Our aim was to tune the biaxial strain in the (001) plane until the mean nearest-neighbour distance of TiWO4 (I-4m2) came within 0.01 Å of 1.99 Å. All runs were done in CP2K with PBE. Our choice was restricted to the settings we could actually run, which were -1.5, 0, +1.5 and +3 %.

At 0 %, the result is 1.96 Å. Since stretching a crystal usually moves its atoms apart and our value was too low, it made sense to try +1.5 % next. That run gave 1.99 Å. That is within the tolerance, so the search stops here.